Among 8 crystals of space group Pmm2, we look for one with a Young's modulus of 87.27 GPa, within 2.00 GPa. The Young's modulus is calculated with PBE+D3(BJ) using CP2K 2026.2, for one candidate after another.

For each candidate, the volume per atom is known from earlier calculations:

```
candidate,volume per atom (Å³)
Al4SbAs3,24.3
GaInSbP,27.3
Al4BiSb3,29.9
AlInSbAs,28.8
Cd3HgSe2S2,27.1
AlGaSbAs,26.0
CdSnTeSe,28.2
AlInAsP,24.2
```

Among crystals of space group Pmm2, earlier results show a general pattern: where the volume per atom is larger, the Young's modulus is mostly lower. This helps guide the search. The first candidate is GaInSbP, with a Young's modulus of 75.12 GPa. That is too low, so the next candidate should have a smaller volume per atom: AlGaSbAs, at 26.0 Å³. It gives 86.44 GPa. With this result the search ends: this crystal is the one that was looked for.